Calculations with r2SCAN in VASP are used to find, among 11 films with (110) faces that contain platinum, one whose maximum atomic spin moment equals 3.36 μB within 0.10 μB. One candidate is calculated at a time. All calculations start from structures previously relaxed with PBEsol.

The table below lists, for each candidate, the density of states near the Fermi level obtained in earlier calculations.

```
candidate        crystal structure                    film  DOS within 0.2 eV of the Fermi level (states/eV per atom)
NiPt(110)                   P4/mmm                   9.5 Å                                                      1.063
MnFe3NiPt(110)                P4mm                   7.2 Å                                                      0.742
CoNiPt(110)                   I4mm                   5.6 Å                                                      1.000
FePt2Ru(110)                     –  8 Å, Ru at the surface                                                      0.725
FeCo2Pt(110)                     –  8 Å, Pt at the surface                                                      0.688
FeNi2Pt(110)                  Pmmm                   6.3 Å                                                      0.785
CePt(110)                     Cmcm                   3.6 Å                                                      1.186
Al4CoPtRu2(110)             P4/mmm                   4.2 Å                                                      0.631
MnFe2NiPt2(110)             P4/mmm                   3.8 Å                                                      0.669
Ti3Au2Pt(110)                    –  7 Å, Pt at the surface                                                      0.918
FePt(110)                        –  8 Å, Fe at the surface                                                      0.872
```

Earlier results for films with (110) faces that contain platinum show that those with a higher density of states near the Fermi level mostly have a smaller maximum atomic spin moment. This guides the choice of the next candidate.

The search starts with CePt(110), which gives 1.01 μB. Too low, so the search moves to a lower density of states near the Fermi level. FePt(110), with 0.872 states/eV per atom, gives 3.32 μB. This crystal is the one that was sought, and the search ends here.